Search among crystals that contain sulfur for a target shear modulus

Calculations with PBEsol in VASP 6.6.1 were run on 14 crystals that contain sulfur, one at a time, to find one whose shear modulus reached 67.6 GPa within 2.0 GPa. Earlier calculations had given the volume per atom for every candidate. These values are listed below.

```
candidate          volume per atom (Å³)
Na2Mg2CS (P4mm)                   17.97
Pb4Se3S (Pmmm)                    27.75
Mg2Zn3Se2S3 (R3m)                 21.80
HgPb3S4 (Pm-3m)                   24.39
ZnBeTeS (R3m)                     20.90
MgCdSeS (Cm)                      25.36
Zn3BeS4 (P-43m)                   17.87
Cd3Te2S (I-4m2)                   30.83
Cd3Se2S (I-4m2)                   27.05
ZrS (WC type)                     17.30
MgCd2S3 (Imm2)                    23.99
In2TeS4 (I4/m)                    25.31
Cd3HgSe2S2 (Pmm2)                 26.65
InCuSeS (Pmm2)                    22.40
```

Previous results for crystals that contain sulfur had shown that the shear modulus was mostly lower where the volume per atom was larger. This was used to pick candidates. The first crystal calculated was InCuSeS, with a result of 24.0 GPa. Since the value was too low, the next candidate needed a smaller volume per atom. ZrS, at 17.30 Å³, was run and gave 94.5 GPa. From a straight line through the last two points, the target lay at a volume per atom of about 19.25 Å³. Na2Mg2CS, at 17.97 Å³, was the closest match left, and it gave 24.0 GPa. The last result was below the target. Next was Zn3BeS4, chosen for its smaller volume per atom of 17.87 Å³, and it gave 40.5 GPa. Stopped the search after four runs. The results and the search rule placed the volume per atom of the wanted crystal between 17.30 Å³ and 17.87 Å³. No remaining candidate had a volume per atom in that range. The closest was ZrS, with 94.5 GPa.